This part looks for the biaxial strain in the (0001) plane that gives Al2S3 (R-3c) a minimum direct gap of 4.224 eV, within 0.030 eV. All runs use TASK in GPAW 26.7.0. For the structures, we relied on a prior relaxation with PBE. The settings we can compute are limited to -3, -1.5, 0, +1.5 and +3 %.

The first run, at 0 %, gives 3.983 eV. The result is too low, and with just one run the direction is unclear. We therefore try +1.5 %, which gives 4.155 eV. The last step went the right way but not far enough, so we go further, to +3 %. That gives 4.234 eV. This is close enough to the target of 4.224 eV, and the search ends after three runs.